Candidate crystals that contain aluminium for a prescribed minimum direct gap

Among 13 crystals that contain aluminium, the aim is to find one with a minimum direct gap of 4.12 eV, within 0.20 eV. The minimum direct gap is calculated with PBE0@PBE in GPAW, one candidate at a time. The atomic positions and cell shapes had been optimised with LDA in advance.

The candidates and their known mean atomic masses are listed below.

| candidate | mean atomic mass (u) |
|---|---|
| NaAlSeS (R3m) | 40.25 |
| Al3AsP2 (P3m1) | 36.30 |
| AlGa2N3 (P3m1) | 34.74 |
| Sr2NbAlO6 (P4/mmm) | 39.11 |
| AlBAs2 (R3m) | 46.91 |
| AlGaO3 (C2/m) | 28.94 |
| Zn2Al3GaO8 (Cm) | 29.24 |
| InAlN2 (P-6m2) | 42.45 |
| ZnAl2O4 (spinel) | 26.19 |
| Al2GaInO6 (P-3m1) | 33.45 |
| Al3Sb2As (Imm2) | 66.56 |
| Al2InAs3 (P3m1) | 65.59 |
| Al2O3 (R-3c) | 20.39 |

Among crystals that contain aluminium, a higher mean atomic mass mostly goes with a smaller value of the minimum direct gap, according to earlier results. The search uses this relation.

The first candidate is Zn2Al3GaO8. Its minimum direct gap comes out as 5.19 eV. The value exceeds the target, so the search moves to a higher mean atomic mass. The next candidate, Al3AsP2, has 36.30 u. It yields 3.98 eV. With this result the sought crystal is found. The search is complete.